## Screening sulfur-doped crystals by gap between filled and empty levels

Among 11 sulfur-doped crystals, which one reaches a gap between filled and empty levels of 2.0 eV, within 0.1 eV? We calculate the gap between filled and empty levels with r2SCAN in the unnamed code, candidate by candidate.

Earlier calculations give the distance to the site's neighbours of each candidate. The table lists these values.

```
candidate  crystal structure                     defect  mean distance to neighbours (Å)
Zn5CdTe6                  Cm  S-doped, cell of 24 atoms                           2.4251
InCuTe2                I-42d  S-doped, cell of 32 atoms                           2.4410
GaCdSbSe                 R3m  S-doped, cell of 52 atoms                           2.5549
In2Si2O7                C2/m  S-doped, cell of 44 atoms                           2.0707
LiLa2FeO6                R-3  S-doped, cell of 40 atoms                           2.1884
BiVO4               I4_1/amd  S-doped, cell of 36 atoms                           2.1137
CdTe                wurtzite  S-doped, cell of 36 atoms                           2.5991
Mg2BiAsO6               Cmcm  S-doped, cell of 40 atoms                           2.4828
CdSnO3                   R-3  S-doped, cell of 40 atoms                           2.4300
InN                rock salt  S-doped, cell of 32 atoms                           2.5263
PbO2                    Pa-3  S-doped, cell of 48 atoms                           2.5398
```

Earlier results for sulfur-doped crystals show a trend. Those with a larger distance to the site's neighbours mostly have a smaller gap between filled and empty levels. We use this to guide the choice.

We calculate S-doped PbO2 first. Its gap between filled and empty levels is 0.1 eV.

Too low. The next choice is S-doped LiLa2FeO6, whose distance to the site's neighbours is smaller, at 2.1884 Å. Its result is 1.0 eV.

Below the target, so we move to a smaller distance to the site's neighbours. S-doped In2Si2O7 (2.0707 Å) yields 2.8 eV.

Drawing a straight line through the last two results gives about 2.1230 Å for the distance to the site's neighbours. Of those left, S-doped BiVO4 (2.1137 Å) is nearest: 2.6 eV.

The search ends here without a match. From the results so far and the rule that guided the search, the wanted crystal should have a distance to the site's neighbours between 2.1137 Å and 2.1884 Å. None of the untried candidates has a distance to the site's neighbours in that range. The closest result was that of S-doped BiVO4, at 2.6 eV.